At which biaxial strain in the (001) plane does the volume per atom of In3As2N (Imm2) reach 23.291 Å³, within 0.020 Å³? This section answers the question with PBEsol calculations in Quantum ESPRESSO. The set of allowed settings is limited to 0, +1, +2 and +3 %.

A first calculation at 0 % yields 23.137 Å³. At this point the value is too low. It is known that stretching a crystal usually gives it more volume, so the search moves to +1 %. The result there is 23.293 Å³. That is close enough to 23.291 Å³, and no further runs are needed.